Question: which of these 11 crystals that contain tellurium reaches a band gap of 1.0 eV, within 0.1 eV? We answer it with HSE06@PBE in GPAW, one candidate per run. The structures used here come from an earlier relaxation with PBEsol, which is another method.

Each candidate has a known mean atomic mass. You find it in the following table.

```
candidate      structure  mean atomic mass (u)
NbAg3TeS3            R3m                  80.0
KTeCN               Pbcm                  48.2
Bi2Sb2Te5S            Cm                 133.2
La2TeS2           I4/mmm                  93.9
Mg3Cd4Te6Se           Cm                  97.7
MgZn3Hg2Te6           Cm                 115.6
RuTe2               Pnnm                 118.8
Pb2TeSe             R-3m                 155.2
BaCaMgTeO6         F-43m                  42.5
Zn4Be2TeSe3S2         Cm                  59.0
Pb3Te2Se            Immm                 159.3
```

Earlier results for crystals that contain tellurium show a pattern. Those with a higher mean atomic mass mostly have a smaller band gap. This guides our choice.

First we calculate NbAg3TeS3. Its band gap is 2.5 eV. Too high. We move to a higher mean atomic mass and choose Bi2Sb2Te5S, whose mean atomic mass is 133.2 u. The result is 0.3 eV. We draw a straight line through the last two results. It points to a mean atomic mass of about 116.3 u. The closest remaining crystal is MgZn3Hg2Te6 (115.6 u). Its result is 1.2 eV. From the last two points, a straight line suggests a mean atomic mass near 119.5 u. We take RuTe2, which has 118.8 u. The result is 1.0 eV. This is the crystal we were looking for.